Among crystals of three elements, a crystal with the wanted band gap

We search 13 crystals of three elements for a band gap of 1.81 eV, within 0.10 eV, and calculate the band gap for one candidate at a time with PBEsol+D3(BJ) in SIESTA. From earlier calculations, I already know the volume per atom of every candidate:

| candidate | structure | volume per atom (Å³) |
|---|---|---|
| In3BP4 | P-43m | 21.017 |
| Na4SnO3 | Cc | 15.935 |
| Zn2SeS | P3m1 | 20.658 |
| Mg3ZnO4 | Pm-3m | 9.319 |
| Zn5Te2S3 | I-4m2 | 22.412 |
| Hg5SeS4 | I-4m2 | 25.531 |
| Zn4SeS3 | Pm | 19.376 |
| Ga2InN3 | Cm | 12.638 |
| Li8S3O | Pm-3m | 12.814 |
| Al2PN | P3m1 | 14.775 |
| BaSi6N8 | Imm2 | 11.843 |
| LaAlO3 | cubic perovskite | 10.590 |
| Ga3As2P | P3m1 | 21.645 |

For crystals of three elements, earlier results link a larger volume per atom to a smaller band gap in most cases, and this guides the choice.

The first candidate is Mg3ZnO4, and its band gap is 2.44 eV.

To bring the result down, we look for a crystal with a larger volume per atom. BaSi6N8, at 11.843 Å³, gives 3.08 eV.

Against the rule of thumb, BaSi6N8 takes us further from the target. The volume per atom alone does not decide the outcome, and we go on. Because the result is too high, we move to a larger volume per atom and choose Na4SnO3 (15.935 Å³). Its result is 1.88 eV.

We reach the target with Na4SnO3, which gives 1.88 eV, after three runs in total.